Using revPBE in Quantum ESPRESSO, the biaxial strain in the (0001) plane was adjusted from run to run to bring the band gap of CsMgCl3 (P6_3/mmc) to 5.559 eV, within 0.008 eV. Before these calculations, all geometries had been optimised using PBE. The available settings are limited to -3.6, -2.4, -1.2 and 0 %.

Run 1 is at 0 % and gives 5.385 eV. An undershoot at the very first run, which used the outermost setting, leaves a single direction open. Moving one step in that direction, to -1.2 %, gives 5.445 eV.

A straight line through the last two runs reaches the target at about -3.5 %. The nearest available setting is -3.6 %, which gives 5.554 eV. That lies close enough to 5.559 eV, and the search stops after three runs.